Finding a suitable band gap among crystals that contain oxygen

Which of 9 crystals that contain oxygen has a band gap of 4.599 eV, to within 0.100 eV? We calculate the band gap for one candidate at a time, using DD-RSH-CAM in VASP. The crystal structures used here had already been relaxed with PBEsol, which is a different method.

For every candidate we already know the mean atomic mass, as shown in the following table.

| candidate | mean atomic mass (u) |
|---|---|
| Li3Al2GaO6 (C2/m) | 20.0 |
| GeO2 (P4_12_12) | 34.9 |
| SrZrO3 (R3c) | 45.4 |
| Ba3ZrTi2O9 (P-3m1) | 49.5 |
| Ca3ZrTi2O9 (P-3m1) | 30.1 |
| MgZnO2 (I-42d) | 30.4 |
| Sr3ZrTi2O9 (P-3m1) | 39.6 |
| SrSnO3 (R-3c) | 50.9 |
| ZnAlGaO4 (Imma) | 32.3 |

We can use earlier results for crystals that contain oxygen here: those with a higher mean atomic mass mostly have a smaller band gap, so this guides the choice.

We begin with Li3Al2GaO6, which gives a band gap of 9.072 eV. Since the value is too high, we look for a higher mean atomic mass. Ba3ZrTi2O9 has 49.5 u, and its result is 4.564 eV. That is close enough to the target of 4.599 eV, so the search ends with this crystal.